Setting the formation energy of ZnCd3Te4 (P-43m) by varying the share of Te replaced by Se

Our question concerns ZnCd3Te4 (P-43m): which share of Te replaced by Se yields a formation energy of -0.57 eV/atom within 0.01 eV/atom? We proceed by running r2SCAN+D3(BJ) calculations in the unnamed code. Since calculations could be done at 0, 25, 50, 75 and 100 % only, the question must be answered among these values.

We begin at 50 % and obtain -0.62 eV/atom. The value is below the target. With only one point we cannot tell the direction, so we try 75 % as well, which gives -0.68 eV/atom. Fitting a straight line to the last two runs puts the target at about 29 %. We take 25 %, as close as we can get, and find -0.57 eV/atom. That is close enough to -0.57 eV/atom, and the search stops after three runs.